Finding the pressure that gives GeSn2N4 (Pm) its wanted minimum direct gap

The task: find the pressure that gives GeSn2N4 (Pm) a minimum direct gap of 0.986 eV, within 0.007 eV. We use r2SCAN in the unnamed plane-wave code. We use crystal structures that PBEsol relaxed beforehand. The available runs use 0, 2, 4 and 6 GPa, and nothing lies in between.

At 0 GPa, the first calculation yields 0.892 eV.

The search starts at the end of the available range, but the value there is too low. As a result, every remaining candidate lies on one side, and 4 GPa comes next. It yields 0.988 eV. With this value inside the tolerance, no further run is needed.